Searching films with (11-20) faces for a specified ionisation energy

Which of 16 films with (11-20) faces has an ionisation energy of 4.645 eV, within 0.100 eV, is determined by calculating the ionisation energy of one candidate at a time with PBEsol in Quantum ESPRESSO. The band gap of each candidate is known from earlier calculations and is listed below.

| candidate | crystal structure | film | band gap (eV) |
|---|---|---|---|
| Al5AsP2N2(11-20) | R3m | 7.1 Å | 1.311 |
| BaCa2S3(11-20) | P-3m1 | 6.2 Å | 1.446 |
| YAl2InN4(11-20) | R3m | 4.7 Å | 0.986 |
| MgGeN2(11-20) | P3m1 | 11.2 Å | 0.661 |
| Tl3AsSe3(11-20) | R3m | 14.6 Å | 0.837 |
| GaAlP2(11-20) | P3m1 | 11.5 Å | 1.434 |
| Y6Sc3Al3Se4O14(11-20) | – | 8 Å, Se at the surface | 2.523 |
| Al3In2As3P2(11-20) | R3m | 8.1 Å | 1.172 |
| AlGa4AsP4(11-20) | R3m | 3.9 Å | 1.781 |
| Ga3In2As5(11-20) | R3m | 8.2 Å | 0.998 |
| CaLiAlF6(11-20) | P312 | 10.0 Å | 6.343 |
| In2CS(11-20) | P3m1 | 5.7 Å | 0.199 |
| Zn2SeS(11-20) | R3m | 7.8 Å | 2.166 |
| Al3GaBiAs3(11-20) | R3m | 10.3 Å | 0.277 |
| Al3Ga2Sb4P(11-20) | R3m | 8.5 Å | 0.672 |
| AgInTe2(11-20) | P3m1 | 4.6 Å | 1.657 |

The selection relies on a trend seen in earlier results for films with (11-20) faces: a larger band gap mostly accompanies a higher ionisation energy.

Zn2SeS(11-20) is calculated first. Its ionisation energy is 5.869 eV.

With the value too high, the next choice is MgGeN2(11-20), whose band gap of 0.661 eV is smaller. The calculation gives 4.789 eV.

A linear estimate from the last two results puts the target near a band gap of 0.460 eV. The nearest remaining candidate is Al3GaBiAs3(11-20) (0.277 eV), which yields 4.710 eV.

This meets the target within the tolerance, and the crystal sought is thus identified.